**Finding the thickness of a film with (11-20) faces that gives Cd2TeSe (R3m) a target electron affinity**

We determine the thickness of a film with (11-20) faces at which Cd2TeSe (R3m) has an electron affinity of 4.15 eV. The tolerance is 0.03 eV. Calculations use PBE as implemented in VASP. The crystal structures were relaxed beforehand with PBEsol. Calculations are available only at 4.5, 6.7, 8.9 and 11.1 Å.

At 4.5 Å, the first calculation yields 3.54 eV. Starting from the end of the range gives a value that falls short of the target. All remaining settings lie on one side. The next choice is 6.7 Å, giving 3.90 eV. The direction is correct and the distance is not yet sufficient. A run at 8.9 Å returns 4.04 eV. The last step went the right way but not far enough. We continue to 11.1 Å. It gives 4.14 eV. With this result inside the tolerance, the search stops.